Search over biaxial strain in the (0001) plane for a chosen band gap of B6PN5 (R3)

I want the biaxial strain in the (0001) plane at which B6PN5 (R3) has a band gap of 4.48 eV, to within 0.03 eV. The runs are HSE06@PBE calculations in GPAW. Structure relaxation was done earlier, with PBEsol. My calculations are restricted to -3.6, -2.4, -1.2 and 0 %, so the answer has to come from those runs.

First run at -3.6 %: 4.30 eV.

The first run already sat at an end of the available settings and gave a value that is too low. Only one direction is left to try. I took -1.2 %, which gives 4.67 eV.

Taking the last two points as a straight line puts the target at roughly -2.4 %, so I go to -2.4 %, the nearest setting. It gives 4.50 eV.

That is within the tolerance, so I stop here after three runs.

I list the runs above again in the table, in the order in which they were made.

| strain (%) | band gap (eV) |
|---|---|
| -3.6 | 4.30 |
| -1.2 | 4.67 |
| -2.4 | 4.50 |